# K2PdC2 (P-3m1): determination of the strain along [0001] under uniaxial stress that yields a target volume per atom

For K2PdC2 (P-3m1), the strain along [0001] under uniaxial stress is varied until the volume per atom comes within 0.010 Å³ of 23.621 Å³, with each setting calculated in UPET at the PET-OMAD-S level. Runs are restricted to the settings 0, +0.5, +1 and +1.5 %.

Starting at 0 %, the first result is 23.411 Å³.

The value obtained so far is too low. Since stretching a crystal usually gives it more volume, the next run is made with +0.5 %, which gives 23.484 Å³.

The last two runs are joined by a straight line, which meets the target at roughly +1.44 %. A run at +1.5 %, the nearest available setting, yields 23.627 Å³.

The target is thereby met within the tolerance, so no further runs are made.